We search for the pressure that brings the minimum direct gap of La2SO2 (P-3m1) to 4.932 eV, allowing 0.008 eV, using HSE06@PBE in GPAW. All crystals entered the calculations in structures previously relaxed with PBEsol. Runs are possible only at 0, 2, 4, 6 and 8 GPa, so the answer is limited to these settings.

The first run, at 0 GPa, gives 4.849 eV.

Run one was made at the edge of the available settings. Its value was too low, which leaves settings on one side only. Setting 4 GPa comes next and gives 4.935 eV. This is within the tolerance, so the search stops here.